The target for Ge2PbC (R3m) is a strain normal to the plane of −0.4 %, within 0.1 %. The setting to find is the biaxial strain in the (11-20) plane, and PBEsol calculations in VASP 6.6.1 are used for it. The choice is limited to -1.6, -0.8, +0.8 and +1.6 %. Settings in between can't be run.

The first run, at +1.6 %, gives −0.8 %. The value so far is too low. Since a crystal that is stretched in a plane usually gets thinner across it, the next setting to try is +0.8 %. It gives −0.4 %. This meets the target, and we stop.